**Setting the mean nearest-neighbour distance of FeNiB2 (Pmc2_1) by adjusting the biaxial strain in the (001) plane**

At which biaxial strain in the (001) plane does the mean nearest-neighbour distance of FeNiB2 (Pmc2_1) reach 1.970 Å, within 0.001 Å? Calculations with PBEsol in VASP answer this. We are restricted to runs at 0, +0.75, +1.5 and +2.25 %.

At 0 %, the first calculation gives 1.950 Å. The value so far is too low. Since stretching a crystal usually moves its atoms apart, the next setting to try is +1.5 %, which gives 1.971 Å. So +1.5 % is the setting we were looking for: it gives 1.971 Å, which meets the target, and it took two runs to get there.